Runs with PBE+D3(BJ) in VASP are used to find the biaxial strain in the (001) plane at which In4P3Cl3 (P-1) reaches a strain normal to the plane of 0.68 %. A deviation of up to 0.10 % is accepted. Calculations are available only at -2, -1, +1 and +2 %.

The search starts at +1 %. The result is −0.58 %. A result that is too low calls for a change of setting. The change is chosen because a crystal that is stretched in a plane usually gets thinner across it. −1 % is taken next. It yields 0.65 %. The tolerance is met. The search took two runs in total.